**Setting the density of Zn2Cd2SeS3 (P3m1) through the choice of biaxial strain in the (0001) plane**

At which biaxial strain in the (0001) plane does the density of Zn2Cd2SeS3 (P3m1) reach 4.797 g/cm³, within 0.004 g/cm³? Stillinger-Weber calculations in LAMMPS 22 Jul 2025 answer this. Only 0, +0.5, +1 and +1.5 % are available as settings for the runs.

The run at +1 % comes first and returns 4.764 g/cm³.

The value so far is too low. Since stretching a crystal usually lowers its density, the next setting is +0.5 %, which gives 4.794 g/cm³.

After two runs, the search ends at +0.5 % with 4.794 g/cm³, which meets the target of 4.797 g/cm³.